Si7Ge3 (Cm): setting the volume per atom by strain along [100] under uniaxial stress

The task is to find the strain along [100] under uniaxial stress at which the volume per atom of Si7Ge3 (Cm) reaches 22.90 Å³, within 0.02 Å³. We answer this with GFN1-xTB calculations in tblite 0.8.0. You can pick from -1.2, 0, +1.2 and +2.4 %, and no other settings are possible for the runs.

Starting at 0 %, we obtain 22.65 Å³.

We know that stretching a crystal usually gives it more volume. With the current value too low, that points towards +1.2 %, and the run there gives 22.78 Å³.

Fitting a straight line to the last two points gives about +2.3 %. The closest setting we can use is +2.4 %, with a result of 22.91 Å³.

This is within the tolerance of the target, so the search stops here.